We have 10 crystals of three elements and want one with a minimum direct gap of 1.63 eV, give or take 0.10 eV. The minimum direct gap is calculated with SCAN, using VASP, for one crystal at a time. Keep in mind that the structures were not relaxed with the same method: the relaxation was done with LDA.

The mean atomic mass of all candidates is known beforehand and is given in the table.

```
candidate  structure  mean atomic mass (u)
ScTaO4         P-4m2                  48.3
BaCO3           C2/m                  39.5
SnPbTe2         R-3m                 145.3
GaIn3O6           R3                  51.0
YClO          P4/nmm                  46.8
TiSi2O6         C222                  22.2
HfTiO4         I-4m2                  48.4
ZrTiO4            Pc                  33.8
AlAgTe2        I-42d                  97.5
MgZn2S3           Cm                  41.9
```

We can use what is known about crystals of three elements. In earlier results, those with a higher mean atomic mass mostly had a smaller minimum direct gap, and we choose the next candidate accordingly. We start with SnPbTe2. Its minimum direct gap is 0.28 eV. Since we are below the target, we move to a lower mean atomic mass. The candidate is AlAgTe2 (97.5 u), and it gives 1.61 eV. This result agrees with 1.63 eV within the tolerance, and the search ends with this crystal after two runs.